We search 11 crystals that contain palladium for one with a transverse speed of sound of 2.15 km/s to within 0.02 km/s, running EAM calculations in LAMMPS 22 Jul 2025 one candidate at a time. The table below lists the mean nearest-neighbour distance for every candidate, taken from earlier calculations.

```
candidate	mean nearest-neighbour distance (Å)
Fe2PdPt5 (I4/mmm)	2.69
CoNiPd2 (Cm)	2.58
Fe4Pd3 (R-3m)	2.59
Fe2NiPd (Pmm2)	2.56
Co3Ni3Pd2 (Pm)	2.52
PdPt3 (Cu3Au type)	2.76
Co5Pd (P-3m1)	2.51
Co6NiPd (Pmm2)	2.50
FeNiPd2 (P2/m)	2.64
Ni12PdPt2 (C2/m)	2.49
CoNi4Pd5 (P-6m2)	2.65
```

For crystals that contain palladium, earlier results suggest a simple guide: a larger mean nearest-neighbour distance usually comes with a lower transverse speed of sound.

The first candidate is Ni12PdPt2, with a transverse speed of sound of 2.42 km/s. We need to come down, so we try a larger mean nearest-neighbour distance: Fe4Pd3 at 2.59 Å, which gives 2.26 km/s. From a straight line through the last two points, the target should sit at a mean nearest-neighbour distance of about 2.66 Å. CoNi4Pd5, at 2.65 Å, is the closest one left and gives 2.14 km/s. This crystal is the one we were looking for, and the search stops here.